**The mean nearest-neighbour distance of Y2CdS4 (spinel) as a function of biaxial strain in the (001) plane**

The target is a mean nearest-neighbour distance of 2.5838 Å for Y2CdS4 (spinel), within 0.0005 Å. We calculate with PBEsol in the unnamed plane-wave code to locate the biaxial strain in the (001) plane that gives it. Runs are available at -0.5, 0, +0.5 and +1 % and at no other setting.

Our first run uses +0.5 % and returns 2.5907 Å.

With the value too high, the study turns to the side that the physics favours, because stretching a crystal usually moves its atoms apart. It runs −0.5 % and obtains 2.5839 Å. The result lies within the tolerance, which ends the search after two runs.